## Solving for strain along [0001] under uniaxial stress at a prescribed mean nearest-neighbour distance of HfTa5C6 (P-3m1)

We seek the strain along [0001] under uniaxial stress that brings the mean nearest-neighbour distance of HfTa5C6 (P-3m1) to 2.247 Å, within 0.001 Å, using PET-OMat-S calculations in UPET 0.3.1. Restriction: the setting is limited to -2.4, -1.2, 0, +1.2 and +2.4 %.

Run 1 (+2.4 %): 2.251 Å. The value so far is too high. Since stretching a crystal usually moves its atoms apart, the next setting is +1.2 %, on the side this indicates. It gives 2.247 Å. The target is 2.247 Å, and this result is within the tolerance. Total: two runs.